Density of Zr2Nb2MoC5 (R-3m) as a function of biaxial strain in the (11-20) plane, and where it meets the target

For Zr2Nb2MoC5 (R-3m), the aim is to find the biaxial strain in the (11-20) plane at which the density becomes 7.019 g/cm³, within 0.020 g/cm³. This was done with MACE-MPA-0, using MACE. Keep in mind that we can run it at -1.5, 0, +1.5 and +3 %, and at no other setting.

The first run was at 0 %, with a result of 7.289 g/cm³.

Up to now the value is too high. It is known that stretching a crystal usually lowers its density. Following that, the search moves on to +3 %, where the result is 7.029 g/cm³.

That meets the target within the tolerance, so there was no need to go further. In all, the search used two runs.